Which of the crystals that contain gallium has the wanted formation energy

Which of 11 crystals that contain gallium has a formation energy of −0.604 eV/atom, to within 0.020 eV/atom? The formation energy is calculated with PBE+D3(BJ) in the unnamed code, one candidate at a time. The table lists the mean nearest-neighbour distance for each candidate, taken from earlier calculations.

| candidate | structure | mean nearest-neighbour distance (Å) |
|---|---|---|
| GaSbTe3 | C2/m | 2.8137 |
| Al3Ga5Se8 | P3m1 | 2.4631 |
| GaAuF4 | Cmmm | 1.9974 |
| Al2GaInTeSe3 | Cm | 2.4966 |
| GaInSeS | P-6m2 | 2.5091 |
| GaS | NiAs type | 2.6192 |
| Ga3InS4 | P3m1 | 2.3925 |
| AlGa3Te2Se2 | P3m1 | 2.5171 |
| Ga4Te2SeS | P3m1 | 2.4945 |
| GaIn3Se3S | Pm | 2.5416 |
| Ga2CdAs2 | Cmmm | 2.6668 |

Earlier results for crystals that contain gallium show that those with a larger mean nearest-neighbour distance mostly have a higher formation energy. This guides the choice here, though the rule is drawn from crystals that contain gallium only.

GaIn3Se3S is calculated first and gives −0.519 eV/atom. Since the value is too high, GaInSeS is chosen for its smaller mean nearest-neighbour distance of 2.5091 Å. Its result is −0.553 eV/atom. That is too high, so next comes a crystal with a smaller mean nearest-neighbour distance: Ga4Te2SeS, at 2.4945 Å. It gives −0.428 eV/atom. For Ga4Te2SeS, the result moved away from the target rather than towards it. Mean nearest-neighbour distance is therefore not the whole story. The search continues. Since the value is too high, Ga3InS4 is chosen for its smaller mean nearest-neighbour distance of 2.3925 Å. Its result is −0.679 eV/atom. Joining the last two points with a straight line gives a mean nearest-neighbour distance near 2.4230 Å. Al3Ga5Se8, with 2.4631 Å, is nearest among the rest and gives −0.602 eV/atom. That result meets the target of −0.604 eV/atom, and the search stops after five runs.